## Search among crystals that contain tin for a target Debye temperature

Which of 11 crystals that contain tin has a Debye temperature of 317 K, within 20 K? The Debye temperature is calculated with PBEsol in VASP, one candidate at a time. The mean nearest-neighbour distance of each candidate, known from earlier calculations, is listed below.

\begin{tabular}{lrr}
\hline
candidate & structure & mean nearest-neighbour distance (Å) \\
\hline
Sn3Te2Se & P-3m1 & 3.0653 \\
Cs2Sn2O3 & R-3m & 2.3823 \\
Be2SiSnSb3As & P1 & 2.3874 \\
Ge2SnTe3 & P3m1 & 2.9125 \\
Au3Sn & I4/mmm & 2.9541 \\
Si4GeSnC2 & I-4 & 2.0694 \\
TiSnS4 & Imma & 2.4544 \\
CsSnCl3 & cubic perovskite & 2.9844 \\
BaSn2PbS4 & C2/m & 2.8572 \\
ZrSi2SnO8 & I-4m2 & 1.7163 \\
AuSn & NiAs type & 2.8150 \\
\hline
\end{tabular}

For crystals that contain tin, earlier results link a larger mean nearest-neighbour distance to a lower Debye temperature in most cases. The choice follows this rule.

First candidate: Sn3Te2Se. Its Debye temperature comes out as 232 K.

The value lies below the target, so BaSn2PbS4 is chosen for its smaller mean nearest-neighbour distance, 2.8572 Å. It yields 238 K.

The value falls short of the target, so the next candidate has a smaller mean nearest-neighbour distance. AuSn, at 2.8150 Å, gives 169 K.

Contrary to the rule of thumb, the result for AuSn moved away from the target, which shows that mean nearest-neighbour distance is not all that counts. As the result is too low, we proceed to TiSnS4, whose mean nearest-neighbour distance of 2.4544 Å is smaller. The calculation gives 308 K.

This meets the target within the tolerance, so the search ends here with this crystal.